## Share of Hf replaced by Zr needed for a target formation energy of Hf3Te2Se2S2 (C2)

Aim: find the share of Hf replaced by Zr at which the formation energy of Hf3Te2Se2S2 (C2) reaches −1.2286 eV/atom, within 0.0020 eV/atom. Calculations with rVV10 in the unnamed plane-wave code answer this. Only the settings 0, 33.3, 66.7 and 100 % can be computed.

The first run, at 33.3 %, gives −1.2431 eV/atom. Too low. With one run, the way to go is unclear. The second run, at 66.7 %, gives −1.2566 eV/atom.

The direction was wrong. The next run is at 0 %. Result: −1.2298 eV/atom. The run at 0 % gives −1.2298 eV/atom. This meets the target of −1.2286 eV/atom. Total: three runs.